### Finding the pressure that gives AlIn2As2P (Cm) the wanted volume per atom

Using PET-OMat-S in UPET, we look for the pressure at which AlIn2As2P (Cm) has a volume per atom of 25.684 Å³, give or take 0.090 Å³. We can only run the calculation at 0, 1.5, 3 and 4.5 GPa.

Our first run is at 3 GPa and gives 25.124 Å³.

So far the result is too low. We know that pressure lowers the volume per atom, and that points the search toward 1.5 GPa. The run with 1.5 GPa gave 25.685 Å³.

This is close enough to the target of 25.684 Å³, and the search ends after two runs.